**Thickness of a film with (11-20) faces needed for a chosen surface energy in Al2CS (R3m)**

Question: at which thickness of a film with (11-20) faces does the surface energy of Al2CS (R3m) come to 0.914 J/m², within 0.010 J/m²? I answer it with PBEsol calculations in GPAW 26.7.0. I have no settings other than 3.4, 5.1, 6.8 and 8.5 Å to work with.

Starting point 8.5 Å. Result: 1.167 J/m². Since the first run sat at an extreme setting and gave too high a value, only one direction is left to search. The next run used 5.1 Å. It gave 0.969 J/m². The last step went the right way, only not far enough. At 3.4 Å the result is 0.918 J/m². That is within the tolerance, so I stop here.